The biaxial strain in the (001) plane is sought at which the volume per atom of Si4GeSn (Imm2) comes to 22.922 Å³, to within 0.020 Å³. Runs use PET-MAD-S 1.6 with UPET. The entries for this crystal cover 0, +0.5, +1 and +1.5 % and no other settings.

First run: 0 %, giving 22.803 Å³. The current result is too low, and stretching a crystal usually gives it more volume. The search therefore moves to +0.5 %. This gives 22.928 Å³. The result meets the target of 22.922 Å³ within the tolerance. The search is complete. Interpolation between the runs puts the exact value of 22.922 Å³ at about +0.476 %.